The task is to bring the minimum direct gap of RbKBrF (Pmmm) to 4.865 eV, within 0.020 eV, by changing the pressure. Each run is a PBE calculation in FLEUR MaX-R8.1. The crystal structures were relaxed beforehand with PBEsol. The choice is limited to 0, 1, 2 and 3 GPa. A run at a setting in between is not possible.

We start at 0 GPa. The result is 4.601 eV. We started at an extreme setting. The value there is too low. This leaves settings on one side only. Next comes 2 GPa, with a result of 4.829 eV. The step helped, but too little. A run further on, at 3 GPa, gives 4.908 eV. The search ends without a match. The settings 2 GPa and 3 GPa are next to each other, and 4.865 eV lies between their results. Both miss the tolerance. 2 GPa comes closest, at 4.829 eV. Linear interpolation between the two gives about 2.5 GPa.